We looked for the biaxial strain in its plane that brings the minimum direct gap of Sb2S3 (single layer) to 2.032 eV, with a tolerance of 0.007 eV, using HSE06@PBE in GPAW. For the crystal structures we relied on a previous relaxation done with PBE. Our choice was restricted to the settings we could actually run, which were 0, +0.8, +1.6 and +2.4 %.

The run at 0 % comes out at 2.165 eV. The value from the first run, at the extreme setting, was too high. With only one direction left to go, we moved on to +1.6 %. This run gave 2.095 eV. A straight line through the last two runs reaches the target at about +3.04 %. The nearest setting we can use is +2.4 %, and it gives 2.033 eV. This meets the target of 2.032 eV within the tolerance, which ends the search.